For SnSeS (P6_3mc), the minimum direct gap depends on the number of layers. The aim is a minimum direct gap of 1.7 eV, within 0.1 eV. We calculate it with LAK in VASP 6.6.1. Before these calculations, all structures were relaxed with r2SCAN+D3(BJ). Calculations are available only at the following settings: 1, 2, 3 and 4 layers.

At 4 layers, the starting point, the value is 1.0 eV.
The value from the first run is too low. That run used the outermost setting, so nothing lies further in that direction. We therefore turn to 3 layers, and obtain 1.3 eV.
The step was in the right direction but too small. The next setting is 2 layers. There the value is 1.7 eV.
This is within the tolerance. No further run is needed.